At which thickness of a hydrogen-capped film with (10-10) faces does SiC (wurtzite) have an ionisation energy of 4.96 eV? Tolerance 0.01 eV. Runs use PBEsol+D3 in SIESTA 5.4.2. Settings are limited to 5.3, 8, 10.7 and 13.3 Å. Other values cannot be run.

Run 1, at 5.3 Å, gives 5.03 eV. Too high at the first run, which sat at the edge of the settings. So we can only go one way. The next run uses 10.7 Å. Result: 4.93 eV. Bracketed between 5.3 Å and 10.7 Å. At 8 Å: 4.96 eV. Close enough to 4.96 eV. Search done after three runs.

Run list, oldest first:

<table>
<tr><th>thickness (Å)</th><th>ionisation energy (eV)</th></tr>
<tr><td>5.3</td><td>5.03</td></tr>
<tr><td>10.7</td><td>4.93</td></tr>
<tr><td>8</td><td>4.96</td></tr>
</table>